Here's a search through 17 crystals that contain silicon for a formation energy of -2.1116 eV/atom (tolerance 0.1000 eV/atom). Each formation energy is a PBEsol calculation in Quantum ESPRESSO 7.5, done one candidate at a time. Known mean atomic mass for all candidates:

| candidate | structure | mean atomic mass (u) |
|---|---|---|
| Sc3CuAu2Si3 | Amm2 | 75 |
| W2Si3Ge | Amm2 | 87 |
| HfSiO4 | P-42_1m | 45 |
| Ta3NbSi4C8 | I-4m2 | 53 |
| ZrSiN2F2 | Fdd2 | 31 |
| SiTeO4 | Cmmm | 37 |
| TaWSi2Ge2 | C2/m | 94 |
| Si14GeSn | P-42m | 37 |
| TaCoNiSi2 | I-4m2 | 71 |
| CoNi5Ir2Si8 | Pm | 60 |
| Si3Pb7 | R3m | 153 |
| Ca2SiSnP4 | I-4 | 44 |
| Si4Ge7Sn5 | P3m1 | 76 |
| Zr2SiGeO8 | Pm | 34 |
| SnSiO4 | I4_1md | 35 |
| Zr2HfSiO8 | Pmm2 | 43 |
| Ta2Si | I4/mcm | 130 |

Earlier results for crystals that contain silicon show that a higher mean atomic mass mostly goes with a higher formation energy, so that's a useful guide for picking the next candidate.

The first candidate is W2Si3Ge, and its formation energy comes out at -0.3217 eV/atom. That's above the target. Next is SnSiO4, whose mean atomic mass is lower at 35 u, and it gives -2.1495 eV/atom. It's within the tolerance, so this is the one. Total: two runs.